Calculations with PBE in VASP 6.6.1 are used to find the biaxial strain in the (001) plane at which the strain normal to the plane of CoSi2 (fluorite) is −0.92 %, within 0.20 %. Calculations can be carried out only at -1.5, -0.75, +0.75 and +1.5 %.

The first run, at −1.5 %, gives 2.06 %. The current value is too high. It is known that a crystal that is stretched in a plane usually gets thinner across it. The search therefore moves to +0.75 %, which yields −0.95 %. With −0.95 % at +0.75 %, the target of −0.92 % is met, after two runs.